## Finding the thickness of a film with (11-20) faces that gives BN (wurtzite) a chosen minimum direct gap

Our target is a minimum direct gap of 4.20 eV for BN (wurtzite), within 0.01 eV. We vary the thickness of a film with (11-20) faces and calculate each setting with PBEsol in VASP. Before these calculations, we relax the crystal structures with PBE. We restrict the search to 5.1, 7.7, 10.2 and 12.8 Å, since these are the only settings at which a run is possible.

A first calculation at 7.7 Å gives 4.14 eV.

Too low. With only one run we lack a direction, so we calculate at 5.1 Å and find 3.84 eV.

The change goes the wrong way. On the other side, at 10.2 Å, we find 4.20 eV.

With this value inside the tolerance, the search is complete after three runs.

The following table gathers each of these runs in the sequence we performed them.

```
thickness (Å)  minimum direct gap (eV)
7.7                               4.14
5.1                               3.84
10.2                              4.20
```